### Identification of a crystal with a given maximum zone-centre phonon frequency without LO shift from among crystals that contain boron

Using PBEsol in VASP, the maximum zone-centre phonon frequency without LO shift is calculated for one candidate after another, in order to find which of 12 crystals that contain boron reaches 1662.54 cm⁻¹ within 10.00 cm⁻¹. Earlier calculations give the following values of mean nearest-neighbour distance for the candidates.

| candidate | structure | mean nearest-neighbour distance (Å) |
|---|---|---|
| AlWB | Cmcm | 2.1599 |
| AuBS2 | I-42d | 2.0741 |
| In3BP4 | P-43m | 2.2292 |
| GaBAsP | P3m1 | 2.1553 |
| LiGeBS4 | I-4 | 2.0363 |
| Sc3PbB | Pm-3m | 2.5072 |
| Ga2BP3 | P3m1 | 2.1557 |
| In3BSb4 | P-43m | 2.5244 |
| Cd3BN3 | P4/mmm | 1.8938 |
| W2SiB | P-6m2 | 2.3319 |
| Al2BSbAs2 | Imm2 | 2.2496 |
| B4BiP3 | Amm2 | 1.9945 |

The choice is guided by earlier results for crystals that contain boron: where the mean nearest-neighbour distance is larger, the maximum zone-centre phonon frequency without LO shift mostly takes a smaller value.

For W2SiB, the first candidate, the calculation gives 698.64 cm⁻¹.

To raise the result, the search moves to a smaller mean nearest-neighbour distance: Cd3BN3, with 1.8938 Å, gives 1667.44 cm⁻¹.

This crystal therefore satisfies the condition, and the search ends after two runs.